Aim: find the pressure at which Ru (hcp) has a volume per atom of 13.818 Å³, within 0.020 Å³. Calculations with GFN1-xTB in tblite. Only the following settings are open for runs: 0, 2, 4, 6 and 8 GPa.

Run 1, at 2 GPa, gives 13.928 Å³.

The value is too high. Pressure lowers the volume per atom, so the search moves to 6 GPa, which gives 13.695 Å³.

The last two runs, joined by a straight line, put the target near 3.9 GPa. At 4 GPa, the nearest setting, the result is 13.808 Å³.

That meets the target 13.818 Å³ within tolerance. Search stopped after three runs.